The task is to find the biaxial strain in the (100) plane at which TiWO5 (Amm2) has a volume per atom of 12.68 Å³, to within 0.06 Å³. Calculations with PET-OMat-S, run in UPET, are used for this. The admissible settings are -4.5, -3, -1.5 and 0 %, and no values between them are computed.

A first calculation at 0 % gives 13.44 Å³.

Result so far: too high. Physical basis for the next step: stretching a crystal usually gives it more volume. Next setting: −3 %, giving 12.70 Å³.

This is within the tolerance, so the search ends.